We seek a crystal with a mean nearest-neighbour distance of 2.353 Å, within 0.040 Å, among 11 crystals of two elements. Each candidate is calculated in turn with PBEsol+SOC, using VASP. The candidates and their known mean atomic masses are listed below.

| candidate | mean atomic mass (u) |
|---|---|
| MgTe (wurtzite) | 76.0 |
| HfS2 (P4_2/nmc) | 80.9 |
| InP (zinc blende) | 72.9 |
| LaTe (rock salt) | 133.3 |
| Mg2C (antifluorite) | 20.2 |
| TiSe (WC type) | 63.4 |
| GaPd (CsCl type) | 88.1 |
| SnPb3 (I-42d) | 185.1 |
| CuIr (WC type) | 127.9 |
| TiH2 (fluorite) | 16.6 |
| LuH2 (fluorite) | 59.0 |

For crystals of two elements, those with a higher mean atomic mass have mostly shown a larger mean nearest-neighbour distance in earlier results. The choice of the next candidate follows this pattern.

For the first candidate, LaTe, the mean nearest-neighbour distance is 3.195 Å. Since the result is too high, a candidate with a lower mean atomic mass is chosen. Mg2C has a mean atomic mass of 20.2 u and gives 2.349 Å. With this result the sought crystal is found. The search is complete.